### Band gap as a criterion for choosing among crystals that contain aluminium

For 12 crystals that contain aluminium, the band gap is not yet known. The crystal that reaches 2.27 eV, within 0.20 eV, is located by calculating the candidates successively with HSE06 in VASP 6.6.1. Structural relaxation preceded these calculations and was carried out with PBE.

The candidates, together with their known mean atomic mass, are as follows:

```
candidate   structure  mean atomic mass (u)
Al3Ga3WO12         R3                    35
Al2InSb2As       P3m1                    81
ScAlBi2O6      P4/mmm                    59
Sc2Al3GaN6         Cm                    27
Sr2NbAlO6      P4/mmm                    39
Al3As2P          Imm2                    44
Al6Sb3As2P         Pm                    59
AlGa5AsN5          Cm                    43
Sc2AlGaN4        Pmm2                    30
SrZrAl2O6         R32                    33
Al3As2P         I-4m2                    44
BaScAlB2O7         R3                    29
```

Within crystals that contain aluminium, earlier calculations show that a smaller band gap mostly accompanies a higher mean atomic mass. Candidates are chosen with this in mind.

Starting with BaScAlB2O7, one obtains a band gap of 6.09 eV. This is too high, so a crystal with a higher mean atomic mass is taken next: ScAlBi2O6, whose mean atomic mass is 59 u. It gives 1.84 eV. This is too low, so a crystal with a lower mean atomic mass is taken next: Al3As2P (Imm2), whose mean atomic mass is 44 u. It gives 2.16 eV. Its value lies within the tolerance, and this crystal is accordingly the one that was sought. The search required three runs.